This study searches 10 crystals of space group Pmmm that contain sulfur for a density of 5.26 g/cm³ within 0.10 g/cm³. Each candidate is evaluated in turn with PET-MAD-S 1.6 as implemented in UPET 0.3.1.

Known values of the mean atomic mass for all candidates are summarised as follows.

\begin{tabular}{lr}
\hline
candidate & mean atomic mass (u) \\
\hline
Na6CS & 23 \\
Ge2Sn2Te3S & 100 \\
Ge4Se3S & 70 \\
Sn4SeS3 & 81 \\
Hg4SeS3 & 122 \\
In4SeSO4 & 63 \\
Ge3SnS4 & 58 \\
CdZnS2 & 60 \\
Cd4Se3S & 90 \\
Hg2Sn2Te3S & 132 \\
\hline
\end{tabular}

Among crystals of space group Pmmm that contain sulfur, previous calculations show that a higher mean atomic mass generally accompanies a higher density. The selection is informed by this correlation.

For the first candidate, Hg2Sn2Te3S, the calculated density is 7.69 g/cm³.

Since the result lies above the target, the next candidate should have a lower mean atomic mass. The choice is Cd4Se3S (90 u), giving 6.71 g/cm³.

Joining the two most recent results with a straight line indicates a mean atomic mass of roughly 28 u. Na6CS, at 23 u, is the closest remaining choice and returns 1.44 g/cm³.

A straight line through the last two results places the target at a mean atomic mass of about 72 u. Of the remaining candidates, Ge4Se3S (70 u) comes closest and gives 5.33 g/cm³.

This crystal thus satisfies the target, and the search ends after four runs in total.